# Finding a crystal with a given density among crystals that contain rhenium

I wanted to find which of 10 crystals that contain rhenium has a density of 7.1 g/cm³, within 0.5 g/cm³, calculating the density for one candidate at a time with PBEsol in GPAW.

Below, each candidate is shown with its mean atomic mass, known in advance.

<table>
<tr><th>candidate</th><th>structure</th><th>mean atomic mass (u)</th></tr>
<tr><td>Ba2NaReO6</td><td>Fm-3m</td><td>58.0</td></tr>
<tr><td>Ni4Re</td><td>I4/m</td><td>84.2</td></tr>
<tr><td>Mg2ReB6</td><td>P6/mmm</td><td>33.3</td></tr>
<tr><td>Re2W5</td><td>C2/m</td><td>184.5</td></tr>
<tr><td>Re6GePbC2</td><td>P4/mmm</td><td>142.1</td></tr>
<tr><td>Ba2ReWO6</td><td>Fm-3m</td><td>74.1</td></tr>
<tr><td>Mg4GaRe</td><td>F-43m</td><td>58.9</td></tr>
<tr><td>CrReS4</td><td>P2/m</td><td>61.1</td></tr>
<tr><td>NbRe3</td><td>Cmmm</td><td>162.9</td></tr>
<tr><td>Mn2ReSnC</td><td>P4/mmm</td><td>85.4</td></tr>
</table>

Among crystals that contain rhenium, earlier results indicate that a higher mean atomic mass usually comes with a higher density. This tells me which candidate to try.

Starting candidate: Mg4GaRe, result 5.5 g/cm³. To bring the value up, I picked Ba2ReWO6, with a higher mean atomic mass (74.1 u), and got 9.5 g/cm³. By a linear estimate from the last two results, the target corresponds to a mean atomic mass near 65.0 u. The closest candidate left is CrReS4, at 61.1 u. It gave 7.0 g/cm³. That matches the target of 7.1 g/cm³ within the tolerance, so this is the crystal I was after.